We search 14 crystals of space group Cm for a shear modulus of 35 GPa. The tolerance is 3 GPa. Candidates are calculated one at a time with PET-OMat-S in UPET.

The following table lists the mean nearest-neighbour distance of the candidates. All values come from earlier calculations.

```
candidate	mean nearest-neighbour distance (Å)
Mg3Be2CdTe6	2.61
Si2GeSnC2	2.03
Ga4In2As3P3	2.45
Si4Ge3SnC2	2.10
Al2Ga3Sb2As2P	2.49
YSc2Al3N6	2.10
CaMg2Al2	2.84
NaLi3Ge8N12	1.89
Ti2BiSbO6	1.99
Ga8SbP7	2.39
SiGe5Sn6	2.60
Si3Ge5Pb2	2.49
Al3Ga2InTe6	2.89
K4Na2Al2As3P	2.85
```

Among crystals of space group Cm, a larger mean nearest-neighbour distance mostly goes with a lower shear modulus. Earlier results show this. It guides which candidate to try next.

1. Starting with Ga8SbP7, we obtain 44 GPa.
2. The result is too high. Al2Ga3Sb2As2P has a larger mean nearest-neighbour distance, namely 2.49 Å. It comes out at 35 GPa.

This is the crystal we were looking for. Its result matches the target, 35 GPa.